The aim is the biaxial strain in the (010) plane at which the in-plane stress of RuSbAs (Pmn2_1) comes to −2.9 GPa, within 0.6 GPa. The runs use PBE in VASP 6.6.1. No setting other than -2, -1, +1 and +2 % can be run.

Starting at +2 %, the value is 5.3 GPa. So far the result is too high. Because more stretching needs more tensile stress, the search moves to −1 %. The result there is −3.1 GPa. This matches the target within the tolerance. The search ends here, after two runs. By interpolation, the setting for exactly −2.9 GPa is about −0.93 %.